For AlGaCo2 (P4/mmm) we ask which biaxial strain in the (100) plane gives a volume per atom of 11.800 Å³ within 0.010 Å³. The answer comes from a series of PBE calculations carried out in GPAW 26.7.0. The available settings are -0.8, 0, +0.8 and +1.6 %, and no others can be used for a run.

The starting run at +1.6 % comes out at 12.062 Å³. The current value is too high, and since stretching a crystal usually gives it more volume, we choose 0 % for the next run. It yields 11.869 Å³. Fitting a straight line through the last two results gives about -0.57 %. The next run is at -0.8 %, as close as we can get, and it gives 11.803 Å³. This is close enough to 11.800 Å³, so the search is complete after three runs.